# Minimum direct gap of SiC (wurtzite) versus biaxial strain in the (10-10) plane: search for a target value

The minimum direct gap of SiC (wurtzite) should reach 5.072 eV, within 0.005 eV. The biaxial strain in the (10-10) plane needed for this is found by HSE06@PBE calculations in GPAW. Structural relaxation preceded these calculations and was done with PBEsol. Results can be obtained for -2.25, -1.5, -0.75 and 0 %, but not for intermediate or other settings.

We start at −0.75 % and obtain 5.037 eV. Since the value is too low and one point gives no direction, 0 % is tried next, giving 5.071 eV. The result meets the target of 5.072 eV within tolerance, so the search stops here, after two runs.